At which biaxial strain in its plane does PbO (single layer) reach a minimum direct gap of 2.347 eV, to within 0.020 eV? This is settled by PBE calculations run in ABINIT. We can run at 0, +0.75, +1.5 and +3 %, with nothing in between.

A first run is made at 0 % and gives 2.490 eV. With the starting run at the edge of the range and its value too high, all remaining candidates lie on one side. Result for +1.5 %: 2.309 eV. Since the results at 0 % and +1.5 % bracket the target, +0.75 % is tried next and gives 2.397 eV. No setting meets the tolerance. +0.75 % and +1.5 % are neighbours and bracket 2.347 eV, yet both miss. The nearer one is +1.5 %, with 2.309 eV. Linear interpolation puts the target at roughly +1.18 %.